The question here is which biaxial strain in the (0001) plane gives Sb2Te2S (R3m) a minimum direct gap of 0.512 eV, within 0.006 eV, and we settled it with PW91 calculations in Quantum ESPRESSO 7.5. All structures were relaxed with PBE+D3(BJ) before these calculations. The available runs are restricted to -0.5, 0, +0.5 and +1 %, and intermediate settings were not computed.

Starting at 0 %, we obtain 0.475 eV.

Since the value is too low and one run cannot tell which way to go, we checked +1 % as well and found 0.400 eV.

From a straight line through the two latest points, the target should lie at about −0.49 %. The closest setting, −0.5 %, gives 0.515 eV.

The result falls within the tolerance, so no further runs are needed. In total the search took three runs.

Taken together, the runs described above are shown in the table below in the sequence in which they were done.

| strain (%) | minimum direct gap (eV) |
|---|---|
| 0 | 0.475 |
| 1 | 0.400 |
| −0.5 | 0.515 |